### Adjusting strain along [010] under uniaxial stress to reach a target volume per atom in Si2GeO6 (C222)

This section finds the strain along [010] under uniaxial stress at which the volume per atom of Si2GeO6 (C222) comes to 14.80 Å³, within 0.01 Å³, using calculations with PBEsol in VASP. Calculations are available only at 0, +1, +2 and +3 %.

A first run at +1 % yields 14.71 Å³.

The value found up to this point is too low. Stretching a crystal usually gives it more volume, so the search moves to +3 %, where the result is 14.80 Å³. The target is reached within the tolerance, and the search finishes here.